The density of WMoO6 (P4cc) depends on the strain along [001] under uniaxial stress. The aim is a value of 5.82 g/cm³, within 0.01 g/cm³. The runs use PBEsol in VASP. Calculations are available only at -1.5, -0.75, 0, +0.75 and +1.5 %.

The starting point is +1.5 %. There the value is 5.73 g/cm³. A result that is too low calls for a change of setting. The change is chosen because stretching a crystal usually lowers its density. +0.75 % is taken next. It yields 5.76 g/cm³. A straight line through the last two runs reaches the target at about -0.75 %. The nearest available setting is -0.75 %. It gives 5.82 g/cm³. The result matches the target of 5.82 g/cm³ within the tolerance. No further run is needed.